In this exercise we ask at which pressure the mean nearest-neighbour distance of Al2GaInSb4 (Pmm2) reaches 2.611 Å, within 0.003 Å. We answer the question with PET-OMAD-S calculations in UPET. For this task, the runs have been set up at 0, 1, 2, 3 and 4 GPa and at no other settings.

We begin with a run at 1 GPa, which gives 2.655 Å. Our current result is too high, and we know that pressure usually brings the atoms closer together. This tells us which side of the range to search, and the next run, with 2 GPa, gives 2.639 Å.

A linear estimate from the last two runs puts the target at roughly 3.7 GPa. The nearest setting available is 4 GPa, which gives 2.611 Å. This meets the target of 2.611 Å within the tolerance, and the search is complete.